The question here is at which pressure the lattice parameter a of Li2AgGe (R-3m) reaches 4.324 Å, within 0.006 Å. I answered it with r2SCAN calculations in the unnamed code. The set of possible settings is 0, 1.5, 3 and 6 GPa, and no others can be run.

The first calculation is at 0 GPa. The result is 4.444 Å. So far the result is too high. Since pressure usually shortens the lattice parameters, the next setting should be 3 GPa. The run with 3 GPa gives 4.376 Å. I drew a straight line through the last two results. It meets the target at about 5.3 GPa. The nearest setting is 6 GPa, which gives 4.321 Å. This is within the tolerance. The search is complete.